Objective: the pressure at which AlGaIn2S6 (P-6m2) has a mean nearest-neighbour distance of 2.4520 Å, to within 0.0010 Å. Method: PBE as implemented in GPAW. Calculations are available only at the following settings: 0, 0.5, 1 and 2 GPa.

Starting at 0 GPa, the calculation returns 2.4628 Å. The result so far is too high. Given that pressure usually brings the atoms closer together, 1 GPa is chosen next and yields 2.4518 Å. With this result inside the tolerance, the search concludes after two runs. By interpolation, the setting for a value of exactly 2.4520 Å is approximately 0.982 GPa.